The target is a change in volume per atom of -1.3 % for ZrNbCN (P4/mmm), within 0.2 %. We calculate with PBEsol in GPAW 26.7.0 to locate the pressure that gives it. Runs are available at 4, 8, 12 and 16 GPa and at no other setting.

The first run, at 8 GPa, gives -2.6 %. Since the value falls short of the target and one run gives no direction, we add a run at 4 GPa. It returns -1.3 %. The value is close enough to the target, so the search concludes after two runs.